The question is which of 9 crystals that contain oxygen has a density of 3.3 g/cm³, within 0.2 g/cm³. The density is calculated for one candidate at a time with MACE-MPA-0 in MACE.

The candidates are listed below with their mean atomic mass, which is known beforehand.

```
candidate  structure  mean atomic mass (u)
Mg4CoO5         Immm                 23.61
LaEuO3          P3m1                 67.77
SrCuPbO3        Imm2                 67.73
ZnCdGe2O4         Pm                 48.38
Sc2Ti2O7        C2/m                 27.06
BaHf2PbO6       Pmm2                 79.75
CdCuSnO3        Pmm2                 57.11
La2GePbO6       I4/m                 65.36
SiP2O7        P2_1/c                 20.20
```

Among crystals that contain oxygen, a higher mean atomic mass has mostly gone with a higher density in earlier results, and the choice is made accordingly.

Starting with ZnCdGe2O4, one obtains 5.4 g/cm³. This is too high, so a crystal with a lower mean atomic mass is taken next: Sc2Ti2O7, with a mean atomic mass of 27.06 u. It gives 3.3 g/cm³. The search ends with Sc2Ti2O7, which gives 3.3 g/cm³ and thus meets the target of 3.3 g/cm³.